The aim is to find the biaxial strain in the (0001) plane at which the mean nearest-neighbour distance of HfTiSi2C4 (P3m1) equals 1.943 Å to within 0.002 Å. Calculations were performed with vdW-DF-cx in VASP. Within this data set, the setting takes the values -3, -1.5, 0, +1.5 and +3 % only.

Starting at +3 %, the calculation gives 1.970 Å. The value obtained so far is too high, and stretching a crystal usually moves its atoms apart. The search therefore moved to 0 %, where the result is 1.952 Å. From a straight line through the previous two runs, the target is expected at about -1.5 %. The next run was therefore made at -1.5 % and gives 1.943 Å. With this result inside the tolerance, the search is complete. It required three runs.